Target: a minimum direct gap of 4.70 eV, within 0.10 eV. Candidates: 10 crystals that contain aluminium. Method: rSCAN in VASP, one candidate per run. All calculations used geometries relaxed beforehand with PBE.

Candidates and their known mean atomic masses:

```json
[
  {"candidate": "AlN (wurtzite)", "mean atomic mass (u)": 20},
  {"candidate": "Al3Ga2As2P3 (Imm2)", "mean atomic mass (u)": 46},
  {"candidate": "InAlSb2 (R3m)", "mean atomic mass (u)": 96},
  {"candidate": "AlGa4P5 (I-4m2)", "mean atomic mass (u)": 46},
  {"candidate": "Al2Ga6P7N (Pm)", "mean atomic mass (u)": 44},
  {"candidate": "NaAlO2 (R-3m)", "mean atomic mass (u)": 20},
  {"candidate": "Sc4AlN5 (R-3m)", "mean atomic mass (u)": 28},
  {"candidate": "AlAgO2 (R-3m)", "mean atomic mass (u)": 42},
  {"candidate": "GaAl3N4 (P3m1)", "mean atomic mass (u)": 26},
  {"candidate": "YAl2InO6 (R32)", "mean atomic mass (u)": 35}
]
```

Earlier results for crystals that contain aluminium show that those with a higher mean atomic mass mostly have a smaller minimum direct gap. This guides the choice of candidates.

Sc4AlN5 is calculated first and gives 1.73 eV.

Too low. Moving to a lower mean atomic mass, the next run is AlN (mean atomic mass 20 u), with a result of 4.72 eV.

This crystal is the one sought, and the search ends.